For MgZn5O6 (P3m1), the biaxial strain in the (10-10) plane is sought at which the strain normal to the plane equals 1.81 %, with a tolerance of 0.30 %. The values are obtained from calculations with PET-OMAD-S in UPET. The set of permitted settings comprises -3, -1.5, +1.5 and +3 % and nothing beyond these.

The starting point is +3 %, which gives -3.35 %. The result so far is too low. The relation that a crystal that is stretched in a plane usually gets thinner across it determines the side on which the search continues, and the calculation at +1.5 % yields -1.66 %. A straight line fitted to the last two values meets the target at approximately -1.6 %. The run at -1.5 %, the setting closest to this estimate, returns 1.70 %. This agrees with the target within the tolerance, so no further calculation is required.